Pressure as a means of adjusting the minimum direct gap of LiCuCl2 (R-3m)

We searched for the pressure at which the minimum direct gap of LiCuCl2 (R-3m) equals 4.46 eV to within 0.04 eV. All runs used HSE06 as implemented in the unnamed code. All structures were first relaxed with r2SCAN, a method other than the one used here. Calculations are available only at 0, 3, 6, 9 and 12 GPa.

At 6 GPa, the first calculation gave 4.71 eV. The result exceeded the target. A second run at 0 GPa was needed to see which way to move, and it gave 4.16 eV. The last two runs define a straight line that meets the target at roughly 3.3 GPa. The nearest setting we could use was 3 GPa, and it gave 4.45 eV. This lies within the tolerance of the target value. No further runs are needed.